**How the density of Ti3MoN2 (Imm2) responds to strain along [010] under uniaxial stress**

The aim is to find the strain along [010] under uniaxial stress at which the density of Ti3MoN2 (Imm2) reaches 6.117 g/cm³, within 0.004 g/cm³. Calculations with PET-OMAD-S in UPET answer this. Runs were possible only at the settings -1.5, -0.75, 0, +0.75 and +1.5 %.

Run one is at 0 %, with a result of 6.136 g/cm³. The result so far is too high. It is known that stretching a crystal usually lowers its density. The next run therefore uses +0.75 %. It gives 6.119 g/cm³. The result falls within the tolerance. In total, the search took two runs.